Which of 11 crystals that contain tungsten has a maximum zone-centre phonon frequency without LO shift of 1047.5 cm⁻¹, within 20.0 cm⁻¹? Candidates are run in turn with PET-OMat-S in UPET 0.3.1. The mean nearest-neighbour distance of each candidate is known from earlier calculations and is listed below.

```json
[
  {"candidate": "NbW2Si6 (C2/m)", "mean nearest-neighbour distance (Å)": 2.642},
  {"candidate": "TiWCN (P2/m)", "mean nearest-neighbour distance (Å)": 2.130},
  {"candidate": "NiWF6 (R-3)", "mean nearest-neighbour distance (Å)": 2.020},
  {"candidate": "WMoN2 (Pnnm)", "mean nearest-neighbour distance (Å)": 2.186},
  {"candidate": "TiTaW5Mo (R3m)", "mean nearest-neighbour distance (Å)": 2.736},
  {"candidate": "TiNi4W (F-43m)", "mean nearest-neighbour distance (Å)": 2.490},
  {"candidate": "Na2HfWO6 (C2)", "mean nearest-neighbour distance (Å)": 2.050},
  {"candidate": "RuW7 (P-4m2)", "mean nearest-neighbour distance (Å)": 2.597},
  {"candidate": "ZrW2N3 (I4/mmm)", "mean nearest-neighbour distance (Å)": 2.156},
  {"candidate": "MnWSeS (P3m1)", "mean nearest-neighbour distance (Å)": 2.472},
  {"candidate": "BeWO4 (F-43m)", "mean nearest-neighbour distance (Å)": 1.656}
]
```

Among crystals that contain tungsten, a larger mean nearest-neighbour distance has mostly gone with a lower maximum zone-centre phonon frequency without LO shift in earlier results, and the search uses this to choose the next candidate.

MnWSeS is calculated first and gives 324.7 cm⁻¹. Since the result is below target, NiWF6 is chosen for its smaller mean nearest-neighbour distance of 2.020 Å. It gives 623.6 cm⁻¹. The value falls short of the target. Next is BeWO4, which has a smaller mean nearest-neighbour distance (1.656 Å). Result: 1038.9 cm⁻¹. The search ends here with this crystal. Total: three runs.